Target: an electron affinity of 4.67 eV, within 0.05 eV, among 11 films with (11-20) faces. Candidates are calculated sequentially with WC in PySCF. The geometries used here were obtained from an earlier relaxation with PBE. The band gap of each candidate is known from earlier calculations and is listed below.

```
candidate,crystal structure,film,band gap (eV)
Al5B5As8P2(11-20),–,"9 Å, P at the surface",0.340
AlInSbP(11-20),P3m1,8.5 Å,0.893
Al2In2SbP3(11-20),–,"8 Å, Sb at the surface",1.294
AlBAs2(11-20),–,"9 Å, As at the surface",0.382
Hg2TeSe(11-20),P3m1,9.1 Å,0.842
InP(11-20),wurtzite,8.4 Å,1.416
CsKBr2(11-20),R-3m,9.9 Å,3.773
Cd2TeSe(11-20),P3m1,4.5 Å,2.292
Al5B5Sb2As8(11-20),–,"9 Å, Sb at the surface",0.380
InBP2(11-20),P3m1,3.7 Å,0.867
AlInP2(11-20),–,"8 Å, P at the surface",1.464
```

For films with (11-20) faces, earlier calculations indicate that a smaller electron affinity mostly accompanies a larger band gap. The candidates are ranked accordingly.

The search starts with InBP2(11-20). Its electron affinity comes out at 4.46 eV.

The last result is short of the target, so the search moves to AlBAs2(11-20), which has a smaller band gap (0.382 eV). It returns 4.55 eV.

Since the value is too low, Al5B5As8P2(11-20) is tried next because of its smaller band gap of 0.340 eV. Its result is 4.70 eV.

The value is close enough to 4.67 eV, so this is the crystal required.